# Selecting one of the films that contain sulfur by its electron affinity

We want a crystal among 10 films that contain sulfur whose electron affinity is 4.580 eV to within 0.060 eV. Each candidate is calculated separately with HSE06+D3(BJ) in VASP. All structures were taken from an earlier relaxation with PBEsol.

Known band gaps from earlier calculations, one per candidate:

| candidate | crystal structure | film | band gap (eV) |
|---|---|---|---|
| CdZnS2(11-20) | P3m1 | 7.9 Å | 3.32 |
| ZnS(110) | zinc blende | 5.7 Å | 3.39 |
| Ag8SO3(111) | – | 11 Å, S at the surface | 1.75 |
| GaInSeS(100) | Pmn2_1 | 5.8 Å | 1.27 |
| TeS2(10-11) | – | 10 Å, S at the surface | 0.75 |
| Cd2HgSeS2(11-20) | P3m1 | 4.2 Å | 2.63 |
| ZnCd4Se2S3(100) | Imm2 | 8.2 Å | 2.68 |
| Bi2SO2(101) | I4/mmm | 10.9 Å | 2.45 |
| Zn5S3O2(110) | – | 10 Å, O at the surface | 2.50 |
| MgZn3SeS3(010) | Cm | 9.7 Å | 3.73 |

Earlier results for films that contain sulfur show that those with a larger band gap mostly have a smaller electron affinity. This guides the choice.

We begin with Bi2SO2(101). Its electron affinity comes out as 2.790 eV.

The last result is below the target, so GaInSeS(100) follows, whose band gap of 1.27 eV is smaller. It yields 4.619 eV.

The result meets the target, so this crystal ends the search.